Question: at which pressure does the volume per atom of TaS2 (R-3m) reach 18.987 Å³, within 0.090 Å³? Calculations with r2SCAN+D3(BJ) in VASP answer it. Runs are possible only at 0, 2, 4 and 6 GPa.

First run at 0 GPa: 19.723 Å³. The current result is too high. This points to 4 GPa, because pressure lowers the volume per atom, and the run at 4 GPa gives 18.394 Å³. A straight line through the last two runs reaches the target at about 2.2 GPa. The nearest available setting, 2 GPa, gives 18.949 Å³. The result is within tolerance, which ends the search after three runs.